Goal: find the pressure at which MgZn3Cd2O6 (Cm) has a lattice parameter c of 7.77 Å, within 0.02 Å. We use PBEsol calculations in VASP. The data set covers 0, 5, 10 and 15 GPa and no other settings.

We start at 0 GPa. This gives 7.92 Å. The value so far is too high. Since pressure usually shortens the lattice parameters, the next run uses 10 GPa. It gives 7.71 Å. The last two runs give a linear estimate of about 7.1 GPa. The next run is at 5 GPa, the nearest available setting. It gives 7.81 Å. No available setting works. 5 GPa gives a result on one side of 7.77 Å and 10 GPa on the other. They are neighbours. Both miss the tolerance. The nearest result is 7.81 Å, from 5 GPa. Interpolating between the two gives about 7.0 GPa.

All runs from this search are listed below in the order they were made.

| pressure (GPa) | c (Å) |
|---|---|
| 0 | 7.92 |
| 10 | 7.71 |
| 5 | 7.81 |